**The bulk modulus across crystals of four elements: locating a target value**

We search 10 crystals of four elements for one with a bulk modulus of 135 GPa within 10 GPa, calculating bulk modulus with PET-OMAD-S in UPET 0.3.1 for one candidate at a time.

Earlier calculations give the formation energy of each candidate:

```
candidate   structure  formation energy (eV/atom)
Ge2SnPb2C       I-4m2                      0.7028
Cd6TeSe3S2         Cm                     -0.5468
InB2SbP2         P3m1                      0.2109
Nb2WCN2          P3m1                     -0.8995
GaIn2SbAs2      I-4m2                     -0.1522
Ti3V3GaGe          R3                     -0.3189
HfTaNb2N4        P2/m                     -1.3574
Ga5InAs4N2         Pm                     -0.1513
AlGaBiAs          R3m                     -0.0495
Zn5TeSeS3        C222                     -0.6816
```

The selection is guided by earlier results for crystals of four elements: in these, the bulk modulus mostly falls as the formation energy rises.

1. For Nb2WCN2, the first candidate, the calculated bulk modulus is 319 GPa.
2. Since the result is too high, the next candidate has a higher formation energy. AlGaBiAs, with -0.0495 eV/atom, gives 49 GPa.
3. Linear estimate: formation energy of about -0.3202 eV/atom. Among the remaining candidates, Ti3V3GaGe (-0.3189 eV/atom) is nearest and yields 137 GPa.

The crystal therefore matches the target of 135 GPa within tolerance, after three runs.